The task is to find the biaxial strain in the (0001) plane that gives BAs (wurtzite) a strain normal to the plane of 2.9 % within 0.2 %. Each run is a CHGNet 0.3.0 calculation in the chgnet package. The set of possible settings is fixed: -2, -1, +1 and +2 %.

I started at +1 %, which gives −0.6 %. So far the value is too low. The next setting follows from the fact that a crystal that is stretched in a plane usually gets thinner across it, which points to −1 %. Its result is 1.5 %. A straight line through the last two runs reaches the target at about −2.3 %. The nearest available setting is −2 %, which gives 2.8 %. The value is acceptably close to 2.9 %, so no further runs are needed.